At what pressure does the change in volume per atom of ThRh2 (P6_3/mmc) reach -2.0 %, within 0.1 %? Calculations with PET-OMat-S in UPET are used to answer this. The available runs are limited to the settings 1.5, 3, 4.5 and 6 GPa.

The first calculation, at 1.5 GPa, yields -1.1 %. At the extreme setting used first, the value was too high. This leaves only the settings on one side to be tried. The run at 4.5 GPa gives -3.0 %. From the last two runs, a linear estimate puts the target at about 2.9 GPa. At 3 GPa, the nearest setting to this, the result is -2.1 %. That result lies within the tolerance, and the search is complete.